For W4SeS7 (P3m1), which strain along [1-100] under uniaxial stress brings the band gap to 1.237 eV, give or take 0.010 eV? We find out by running GFN1-xTB in tblite. Calculations can be done at 0, +0.8, +1.6 and +2.4 % and at no other settings.

Our first calculation is at +1.6 %, and it gives 1.083 eV. That is too low, and one run cannot tell us which way to go, so we try 0 % next. It gives 1.233 eV. This is within the tolerance, and no further runs are needed.